Among 8 crystals that contain sulfur, we are looking for one whose elastic constant C44 is 26.39 GPa, to within 0.80 GPa. Each candidate is calculated in turn with RPBE in SIESTA.

Here are the values of formation energy for the candidates, known from earlier calculations.

```
candidate          formation energy (eV/atom)
Hg4TeS3 (P-4m2)                       −0.4003
TiCdSO2 (P4/mmm)                      −1.7476
MgCd3Se2S2 (P3m1)                     −0.8354
CdHgSeS (P3m1)                        −0.4622
ZnCd2Te2S (P3m1)                      −0.4389
YPbPS (P4/mmm)                        −1.0641
Hf2SN2 (P6_3/mmc)                     −1.8122
BeCdSeS (P3m1)                        −0.4882
```

Earlier results show that, for crystals that contain sulfur, the elastic constant C44 is mostly lower where the formation energy is higher. This is the rule we use to pick candidates.

The first candidate is BeCdSeS, and its elastic constant C44 comes out at 21.65 GPa. The value lies below the target, so we turn to MgCd3Se2S2, whose formation energy of −0.8354 eV/atom is lower. It comes out at 13.01 GPa. Here the rule of thumb did not hold, since MgCd3Se2S2 moved the result away from the target. The formation energy is only part of the picture, and the search continues. We are too low, which points to a crystal with a lower formation energy. With −1.0641 eV/atom, YPbPS fits, and it gives 26.87 GPa. This is the crystal that meets the target, found after three runs.